# Crystals of four elements with a chosen effective hole mass

We search 12 crystals of four elements for an effective hole mass of 0.22 mₑ, within 0.03 mₑ. The calculations use HSE06 in the unnamed code. One candidate is done at a time. Below is the band gap for each candidate, taken from earlier calculations.

```
candidate     structure  band gap (eV)
MgBeGe2As4          I-4          1.271
La3LuAl4O12       Im-3m          4.828
Li3AlGa2O6        P-31m          6.440
Zn3Be3Te4Se2         P1          2.731
GaCu2BSe4           I-4          2.120
Cd2Ge2As3P           C2          0.743
AlCu2BSe4           I-4          2.648
MgBePb2As4          I-4          0.378
Al2GaSbAs2         P3m1          0.651
GaInCdTe4           I-4          1.803
InCu2BSe4           I-4          1.770
Na2GaInS4           I-4          3.398
```

Earlier data on crystals of four elements help here. Those with a larger band gap tend to have a larger effective hole mass. So the band gap points to the next candidate.

1. Start with Na2GaInS4. Result: 0.71 mₑ.
2. Too high. Next comes a crystal with a smaller band gap, Al2GaSbAs2 (0.651 eV). Result: 0.21 mₑ.

That is close enough to 0.22 mₑ. This crystal is the answer.